We look for a crystal with an electron affinity of 1.4 eV, within 0.1 eV. There are 11 films with (010) faces to choose from. Each candidate is calculated on its own, with LAK in VASP. The structures used here come from an earlier relaxation with PBEsol, which is another method. Earlier calculations provide one more number per candidate, the band gap. See the table.

| candidate | crystal structure | film | band gap (eV) |
|---|---|---|---|
| MgZn2CdTe4(010) | Cm | 4.4 Å | 2.75 |
| AlIn2Sb2P(010) | Imm2 | 11.0 Å | 0.64 |
| AlGa2SbAs2(010) | Imm2 | 6.2 Å | 0.25 |
| Al2GaP3(010) | – | 12 Å, P at the surface | 1.91 |
| PdSeS(010) | P2_1/c | 5.8 Å | 0.73 |
| CsHClF(010) | Ima2 | 10.3 Å | 5.55 |
| Ta2O5(010) | Cmmm | 19.5 Å | 1.54 |
| SnSiO4(010) | Cmmm | 6.4 Å | 2.32 |
| Al2GaInSb4(010) | Cm | 6.6 Å | 0.24 |
| BiSbTe2Se(010) | Cm | 4.2 Å | 1.50 |
| Ir2Se3(010) | Pbcn | 12.6 Å | 0.23 |

For films with (010) faces, earlier results show that a larger band gap mostly goes with a smaller electron affinity. We use this to pick the next candidate.

1. The first candidate is MgZn2CdTe4(010). The calculation gives 2.9 eV.
2. The result is too high, so we go to a larger band gap. The next candidate is CsHClF(010) (band gap 5.55 eV). We get 1.5 eV.

The search ends here, after two runs. This is the crystal we looked for.